Using PBEsol in Quantum ESPRESSO 7.5, we searched for the thickness of a film with (0001) faces at which the density of states near the Fermi level of Co (hcp) equalled 0.947 states/eV per atom within 0.020 states/eV per atom. Only 5.9, 9.9, 13.9 and 17.8 Å were open to calculation, so the answer had to be chosen from among these values.

We began at 13.9 Å and obtained 0.844 states/eV per atom.
Too low, but one run alone did not reveal which way to move. A run at 17.8 Å followed and gave 0.840 states/eV per atom.
That step moved away from the target, so we turned to 5.9 Å, on the other side, and obtained 1.143 states/eV per atom.
The runs at 5.9 Å and 13.9 Å fell on either side of the target. A run at 9.9 Å, between them, gave 0.943 states/eV per atom.
At 9.9 Å, the value of 0.943 states/eV per atom met the target, and four runs had been needed in all.